# A target band gap among crystals of three elements

Search among 11 crystals of three elements for a band gap of 8.281 eV, within 0.100 eV. Each candidate is calculated separately with PBEsol+D3, using SIESTA. The geometries come from an earlier relaxation with PBEsol. The candidates, with their known mean atomic mass:

| candidate | mean atomic mass (u) |
|---|---|
| MgZn5O6 (P31m) | 37.27 |
| Si3SnO8 (Pmmm) | 27.58 |
| Li6MgF8 (Fm-3m) | 14.53 |
| InAlN2 (Pm) | 42.45 |
| Sn2CO6 (C222) | 38.38 |
| InB3N4 (P-43m) | 25.41 |
| GeSiC2 (R3m) | 31.18 |
| Al5As4P (Cm) | 46.56 |
| CaCdF4 (C2/m) | 38.08 |
| Ca3AsN (Pnma) | 41.83 |
| NaBiS2 (Cccm) | 74.02 |

Earlier results for crystals of three elements show that those with a higher mean atomic mass mostly have a smaller band gap. This guides the choice of the next candidate.

1. We start with NaBiS2. The result is 0.871 eV.
2. To raise the result, InB3N4 is taken next, with a lower mean atomic mass of 25.41 u. It gives 3.382 eV.
3. Too low, so a lower mean atomic mass is chosen: Li6MgF8, at 14.53 u. Result: 8.348 eV.

The tolerance is met, and the search ends with this crystal.